### Matching a required elastic constant C13 within crystals of space group P3m1 that contain phosphorus

Objective: identify which of 12 crystals of space group P3m1 that contain phosphorus has an elastic constant C13 of 41.42 GPa, within 2.00 GPa. The elastic constant C13 is calculated with MACE-MPA-0+D3(BJ) in MACE 0.3.16, one candidate at a time. Mean nearest-neighbour distance for each candidate, from earlier calculations:

```
candidate   mean nearest-neighbour distance (Å)
Al3AsP2                                   2.369
In6SbAs2P3                                2.592
Ga4SbAs2P                                 2.446
GaBSbP                                    2.156
GaBP2                                     2.062
CuSbPCl                                   2.509
In4SbAs2P                                 2.637
CuSbPBr                                   2.565
CuSbPI                                    2.624
Al5InP6                                   2.374
Zn2PI                                     2.409
Al4SbAs2P                                 2.438
```

Among crystals of space group P3m1 that contain phosphorus, mean nearest-neighbour distance and elastic constant C13 mostly move in opposite directions in earlier results: a larger mean nearest-neighbour distance goes with a lower elastic constant C13. The search uses this.

1. The search starts with CuSbPCl, which gives 32.92 GPa.
2. Since the value falls short of the target, Al4SbAs2P is chosen next for its smaller mean nearest-neighbour distance of 2.438 Å. Result: 55.86 GPa.
3. A straight line through the last two results places the target at a mean nearest-neighbour distance of about 2.483 Å. Of the remaining candidates, Ga4SbAs2P is nearest, at 2.446 Å, and gives 41.45 GPa.

This crystal satisfies the requirement, so no further candidates are checked. Total: three runs.